Selection among sheets that contain sulfur by minimum direct gap

We search 8 sheets that contain sulfur for a minimum direct gap of 1.459 eV, allowing a tolerance of 0.030 eV. Each candidate is treated individually with the unnamed plane-wave code at the r2SCAN+D4 level.

For each candidate, the mean nearest-neighbour distance has been determined in earlier calculations. These values are collected below.

```
candidate           form  mean nearest-neighbour distance (Å)
In6Te2Se3S      2 layers                                 2.64
Ga4TeSeS2   single layer                                 2.39
GaInS2          3 layers                                 2.43
In2SeS          4 layers                                 2.58
Bi4SeS5         3 layers                                 2.78
Cu2SO4          3 layers                                 1.59
In4TeSeS2   single layer                                 2.58
InS             3 layers                                 2.54
```

For sheets that contain sulfur, prior data suggest that the mean nearest-neighbour distance and the minimum direct gap move in opposite directions: a larger mean nearest-neighbour distance mostly coincides with a smaller minimum direct gap. This relation is used to guide the search.

The initial candidate, Ga4TeSeS2, returns a minimum direct gap of 1.971 eV.

This result is too high, so a crystal with a larger mean nearest-neighbour distance is chosen next: Bi4SeS5, with a mean nearest-neighbour distance of 2.78 Å. It gives 0.814 eV.

The value lies below the target. The next candidate, GaInS2, has a smaller mean nearest-neighbour distance of 2.43 Å and gives 1.474 eV.

This identifies the crystal sought, and no further candidates need to be examined.